To find the strain along [0001] under uniaxial stress at which the mean nearest-neighbour distance of Si5Ge4C (R3m) comes to 2.244 Å, give or take 0.001 Å, I did a series of PBEsol runs in VASP 6.6.1. I have -2, -1, 0, +1 and +2 % to choose from when setting up runs, and nothing in between.

The first run, at +1 %, gives 2.247 Å. The result so far is too high. Since stretching a crystal usually moves its atoms apart, I moved to 0 %, which gives 2.243 Å. This lies within the tolerance, which ends the search after two runs. If I interpolate between runs, the setting for exactly 2.244 Å is about +0.25 %.